This part of the report searches for the number of layers that gives GeS (Pnma) a minimum direct gap of 1.38 eV, within 0.02 eV, based on calculations with LDA+SOC in GPAW. All calculations were done on structures that had previously been relaxed with rev-vdW-DF2. Only the settings 1, 2, 3 and 4 layers were available for the runs.

I started with a run at 1 layer, which gives 1.65 eV.

Run one used an end setting and came out too high. That leaves settings on one side only. Next is 2 layers, which gives 1.37 eV. This value is sufficiently close to the target, and so no further runs were needed.